**Choosing the strain along [100] under uniaxial stress for a desired uniaxial stress in LiBeAs (P4/nmm)**

The aim of this search is to find the strain along [100] under uniaxial stress at which the uniaxial stress of LiBeAs (P4/nmm) reaches -1.42 GPa, within 0.30 GPa. The question is answered with PET-OMat-S calculations in UPET. Runs can be carried out only at -2, -1, +1 and +2 %, so the answer has to be found among these settings.

The initial run is made at -2 % and gives -3.13 GPa. So far the value is too low. Since more stretching needs more tensile stress, the next setting should lie on the side that corrects this, and +1 % was chosen. It gave 1.45 GPa. A linear estimate from the last two points puts the target at roughly -0.9 %. The next run is therefore made at -1 %, the nearest available setting, and gives -1.57 GPa. The value now agrees with the target of -1.42 GPa within the tolerance, and the search is complete after three runs.

The following table gathers the runs described above and gives them in the order in which they were done.

| strain (%) | uniaxial stress (GPa) |
|---|---|
| -2 | -3.13 |
| 1 | 1.45 |
| -1 | -1.57 |